### Finding the biaxial strain in the (001) plane that gives BAs (zinc blende) a target minimum direct gap

We look for the biaxial strain in the (001) plane at which BAs (zinc blende) has a minimum direct gap of 2.9 eV, within 0.1 eV, using GFN1-xTB calculations in tblite. Calculations are available only at the following settings: 0, +1, +2 and +3 %.

The first run, at 0 %, gives 3.5 eV. Starting at an extreme setting gave a value above the target. The remaining candidates therefore all lie on one side, and +2 % is tried next. The result is 3.1 eV. The last two runs, joined by a straight line, point to about +3.0 %. The run at +3 %, the nearest setting, gives 2.9 eV. This lies within the tolerance of the target, so the search ends after three runs.